### Effect of share of S replaced by Se on the formation energy of InS (Pnnm)

Target: a formation energy of −0.73 eV/atom for InS (Pnnm), within 0.01 eV/atom. Setting varied: share of S replaced by Se. Method: PET-MAD-S 1.6+D3(BJ) in UPET. The data set covers 0, 25, 50, 75 and 100 % and no other settings.

The search begins at 100 %, with a result of −0.65 eV/atom. The first result, from an end setting, was too high. Settings on one side are all that is left. We try 75 % next. The result is −0.67 eV/atom. By a straight line through the last two points, the target lies at about 0 %. Nearest setting: 0 %. Result: −0.77 eV/atom. Drawing a straight line through the last two results puts the target near 30 %. The closest setting we can use is 25 %. The result is −0.73 eV/atom. That is within the tolerance. In total the search took four runs.